At which biaxial strain in the (0001) plane does the volume per atom of Ta4MnS8 (P6_3/mmc) reach 19.52 Å³, within 0.04 Å³? Calculations with CHGNet 0.3.0 in the chgnet package answer this question. Calculations can only be run at -1.2, 0, +1.2 and +2.4 %.

A first run at +1.2 % results in 19.28 Å³. So far the value is too low. Since stretching a crystal usually gives it more volume, the next setting lies on the side that corrects this, and +2.4 % gives 19.53 Å³. This lies within the tolerance, and the search ends here.